### Selecting from crystals that contain tantalum by density

The task: find one of 10 crystals that contain tantalum whose density is 11.36 g/cm³, within 0.20 g/cm³. We calculate candidates one by one with PBEsol in GPAW 26.7.0. The mean atomic mass of every candidate is already known. The table lists it.

| candidate | mean atomic mass (u) |
|---|---|
| TaNbC2 (P4/mmm) | 74.5 |
| Ta2WMoP4 (P3m1) | 95.7 |
| Ta2NbRuO8 (Cmmm) | 57.0 |
| Ta3NbC4 (Cmmm) | 85.5 |
| HfTaMo2 (P4/mmm) | 137.8 |
| TaVS5 (I4mm) | 56.0 |
| Ta2Cd2O7 (Fd-3m) | 63.5 |
| TiTaCu6 (Pmm2) | 76.3 |
| TiTa3C2 (C2/m) | 102.5 |
| Ta6ZnBeGa2 (Amm2) | 130.0 |

We draw on earlier results for crystals that contain tantalum. In these, a higher mean atomic mass mostly means a higher density. That steers the choice.

Candidate one is TaVS5. The calculation gives 3.00 g/cm³.

The value falls short. We choose Ta6ZnBeGa2, whose mean atomic mass of 130.0 u is higher. The calculation yields 13.77 g/cm³.

The result lies above the target. The next candidate needs a lower mean atomic mass. We take TiTa3C2 (102.5 u) and get 12.68 g/cm³.

A straight line through the last two results puts the target at a mean atomic mass of about 69.2 u. TaNbC2 comes nearest among those left, with 74.5 u. It gives 11.28 g/cm³.

This crystal fits the target of 11.36 g/cm³. We end the search here.